## Identification of a crystal with a given volume per atom among crystals of three elements

This section searches 10 crystals of three elements for a volume per atom of 9.87 Å³ within 0.90 Å³, calculating one candidate at a time with PBE in VASP. The candidates are listed below with their mean atomic mass, which is known beforehand.

| candidate | structure | mean atomic mass (u) |
|---|---|---|
| In4As3P | P-43m | 89 |
| GaBSb2 | P-4m2 | 81 |
| Ge2SiN4 | I-42d | 33 |
| Mg3ZnO4 | Pmmm | 25 |
| ScNbO4 | I4_1/a | 34 |
| Cs3GaP2 | C2/c | 88 |
| BaHfGe | P4/nmm | 129 |
| TbAl10Ni2 | Cmcm | 42 |
| Ta2MnB2 | P4/mbm | 88 |
| Li3NbS4 | P-43m | 30 |

In earlier results for crystals of three elements, the mean atomic mass and the volume per atom mostly rise together, a higher mean atomic mass corresponding to a larger volume per atom. This trend directs the search.

The first candidate is BaHfGe, whose volume per atom comes out as 34.37 Å³.

Since the value is too high, the search moves to a lower mean atomic mass and takes TbAl10Ni2 (42 u), which yields 15.92 Å³.

Being above the target, the result points to a crystal with a lower mean atomic mass. For Li3NbS4, with 30 u, the calculation gives 28.22 Å³.

Contrary to expectation, the calculation for Li3NbS4 moves the result away from the target. The mean atomic mass is therefore not decisive by itself. The search is continued. Being above the target, the result points to a crystal with a lower mean atomic mass. For Mg3ZnO4, with 25 u, the calculation gives 9.74 Å³.

With this result the search among the crystals is complete, after four runs.